### Finding the pressure that gives ScGaCu2O4 (P-3m1) a chosen band gap

Calculations in the unnamed code with PBEsol are used here. They should find the pressure at which ScGaCu2O4 (P-3m1) reaches a band gap of 1.13 eV, within 0.02 eV. The choice of settings is fixed. Calculations can be done at 0, 3, 6 and 12 GPa, and at no other values.

At 0 GPa, the first run gives 1.05 eV.

The first run used the setting at one end of the range. Its result was too low. Only settings on one side remain, so 3 GPa comes next. It gives 1.14 eV.

That is close enough to 1.13 eV. The search stops after two runs.

Exactly 1.13 eV lies at about 2.67 GPa, interpolated between runs.